At which pressure does ZnPbSeS (P4/mmm) reach a mean nearest-neighbour distance of 2.793 Å, within 0.004 Å? We answer that by running PBE calculations in CP2K. We can only run it at 0, 2, 4 and 6 GPa, so those are the settings to pick from.

The first run, at 0 GPa, gives 2.846 Å. We know that pressure usually brings the atoms closer together. With the current value too high, the sensible next step is 2 GPa, and that gives 2.818 Å.

A straight line through the last two runs hits the target at about 3.8 GPa. The nearest setting we can use is 4 GPa, which gives 2.793 Å. That lands inside the tolerance around the target of 2.793 Å, so we stop.